Using PBEsol in GPAW, I searched for the pressure that brings the mean nearest-neighbour distance of Cu5Ir (R-3m) to 2.348 Å, within 0.002 Å. The available settings are 0, 1.5, 3 and 6 GPa. No runs are possible between or beyond these values.

I started at 1.5 GPa, which gave 2.376 Å. The value so far is too high. Since pressure usually brings the atoms closer together, I moved to 6 GPa, which gave 2.348 Å. Since this lies within the tolerance, no further runs were needed. The search took two runs in total.